The aim of this part of the work was to locate the share of Si replaced by Ge for which the lattice parameter c of Si (P6_3/mmc) equals 6.3319 Å within a tolerance of 0.0100 Å. The calculations were carried out with r2SCAN in VASP 6.6.1. Since runs are possible only at 0, 12.5, 50, 87.5 and 100 %, the answer is restricted to these values.

An initial calculation at 12.5 % yields 6.3645 Å. The value is above the target, but a single point cannot reveal which way to move, so a further calculation at 50 % was performed. It gives 6.4531 Å.

The value moved away from the target with the last step, so a run on the opposite side, at 0 %, was carried out and gives 6.3365 Å. This is close enough to the target of 6.3319 Å to fall within the tolerance, which ended the search.